The aim here is to find which of 10 crystals of three elements has a minimum direct gap of 1.1 eV within 0.1 eV, calculating the minimum direct gap with PBE in CP2K for one candidate at a time. Before these calculations, all structures were relaxed with PBEsol.

Each candidate's mean atomic mass, available before the search, appears in the table below.

| candidate | structure | mean atomic mass (u) |
|---|---|---|
| GeSn5N8 | F-43m | 55.59 |
| GaAlAs2 | P-4m2 | 61.64 |
| SrTiO3 | I4/mcm | 36.70 |
| NbBO4 | I4_1/amd | 27.95 |
| HfSi3O8 | C2 | 32.56 |
| AlBiO4 | P3_221 | 49.99 |
| Mg2OsH6 | Fm-3m | 27.21 |
| Sc3InN4 | I4/mmm | 38.21 |
| Zr4TiO10 | R-3m | 38.18 |
| Cd3Te2Se | Cm | 111.90 |

Since earlier results for crystals of three elements mostly pair a higher mean atomic mass with a smaller minimum direct gap, candidates were chosen with this in mind.

The first calculation, for Cd3Te2Se, gives a minimum direct gap of 0.6 eV.

Since the result lies below the target, the next candidate has a lower mean atomic mass. It is GaAlAs2, at 61.64 u, and it gives 1.1 eV.

That matches 1.1 eV within the tolerance, so this crystal is the one being looked for.